Among 10 crystals with the cubic Laves structure, a crystal with a formation energy of 0.300 eV/atom, within 0.020 eV/atom, was sought. Candidates were calculated one after another using PBE in ABINIT. The following values of volume per atom, one per candidate, came from earlier calculations.

| candidate | volume per atom (Å³) |
|---|---|
| ZrMo2 | 18.4 |
| NaBi2 | 35.1 |
| TaRu2 | 15.6 |
| ZrW2 | 18.7 |
| Ru2Mo | 15.0 |
| ZrV2 | 16.6 |
| TaV2 | 15.2 |
| HfV2 | 16.4 |
| Ru2W | 15.0 |
| KBi2 | 37.1 |

Candidates were picked using a trend seen in earlier results for crystals with the cubic Laves structure, where those with a larger volume per atom mostly showed a lower formation energy.

The first calculation, for ZrV2, gave 0.039 eV/atom. To bring the value up toward the target, Ru2Mo was taken next for its smaller volume per atom of 15.0 Å³. The result was 0.313 eV/atom. This crystal was within the tolerance of the target, and the search ended after two runs.